The aim of this search is to find the biaxial strain in the (0001) plane at which the density of NaInS2 (R-3m) reaches 4.02 g/cm³, within 0.01 g/cm³. Each run is a PET-OMat-S+D3(BJ) calculation in UPET. No run can be made at settings other than -1.2, 0, +1.2 and +2.4 %.

The first run, at 0 %, gives 4.08 g/cm³.

Because stretching a crystal usually lowers its density, and the value so far is too high, the workflow moves to +1.2 %. This run gives 4.02 g/cm³. With this result inside the tolerance, the workflow stops, having used two runs in total.